The question here is at which pressure the mean nearest-neighbour distance of WMoO6 (I4/mmm) reaches 1.900 Å, within 0.001 Å. Calculations with MACE-MPA-0 in MACE 0.3.16 are used to answer it. Calculations can be run only at the following settings: 0, 2.5, 5 and 7.5 GPa.

We start at 0 GPa, which gives 1.923 Å. The value so far is too high. Since pressure usually brings the atoms closer together, the next run moves to 2.5 GPa, which gives 1.915 Å.

A straight line through the last two runs reaches the target at about 7.2 GPa. The nearest available setting is 7.5 GPa, which gives 1.900 Å. The value falls within the tolerance of the target, which completes the search in three runs.